# The transverse strain of MgHg4S5 (I-4) as a function of strain along [110] under uniaxial stress

Problem: determine the strain along [110] under uniaxial stress that gives MgHg4S5 (I-4) a transverse strain of -1.183 % ± 0.100 %. Method: r2SCAN, as run in VASP. The admissible settings are -3, -1.5, +1.5 and +3 %, and no values between them are computed.

The search starts at -3 %. The result there is 1.213 %. The current value is too high, and a crystal that is stretched in one direction usually shrinks across it. Accordingly, -1.5 % is chosen next. It gives 0.604 %. A straight line through the last two points puts the target near +2.9 %. We run at +3 %, the nearest available setting, and obtain -1.203 %. With -1.203 % at +3 %, the target of -1.183 % is met. In all, three runs were made.